## Determination of the pressure that sets the mean nearest-neighbour distance of Ta2O5 (Cmmm)

For Ta2O5 (Cmmm), the pressure is varied until the mean nearest-neighbour distance equals 1.932 Å within 0.001 Å. Each run uses PBEsol in VASP 6.6.1. The settings at which a run can be performed are 0, 1.5, 3, 4.5 and 6 GPa, and no intermediate values are available.

At 0 GPa, the first calculation yields 1.936 Å. So far the result is too high. It is known that pressure usually brings the atoms closer together. The next setting is therefore 1.5 GPa, and it yields 1.932 Å. The value is within the tolerance. The search ends.